**Finding the share of P replaced by As that gives AlGa2P3 (Cc) the wanted lattice parameter a**

The task here is to find the share of P replaced by As at which AlGa2P3 (Cc) has a lattice parameter a of 11.608 Å, allowing 0.020 Å either way. The calculations use PBEsol in VASP. For this question, I am limited to 0, 16.7, 50, 83.3 and 100 %.

The first run, at 0 %, gives 11.522 Å.
The first run sat at one end of the available settings and fell short. That leaves me settings on one side only. The next is 16.7 %, and it gives 11.597 Å.
The result is close enough to the target, so I end the search after two runs.